The question is this. At which biaxial strain in the (001) plane does the strain normal to the plane of MnFePd6 (P4/mmm) reach 1.492 %, within 0.200 %? We answer it with calculations using PET-OMat-S in UPET. Not every setting can be computed. The runs are limited to -1.5, -0.75, +0.75 and +1.5 %.

We start at −1.5 %. The result is 1.891 %.

Here the result is too high. Since a crystal that is stretched in a plane usually gets thinner across it, we can tell where to look rather than guess. The next run uses −0.75 %, and it yields 0.963 %. No available setting meets the target. Between the neighbours −1.5 % and −0.75 % the result crosses 1.492 %, but both miss it by more than the tolerance. The nearer one is −1.5 %, which gives 1.891 %. Drawing a straight line between them, we would expect the target at about −1.18 %.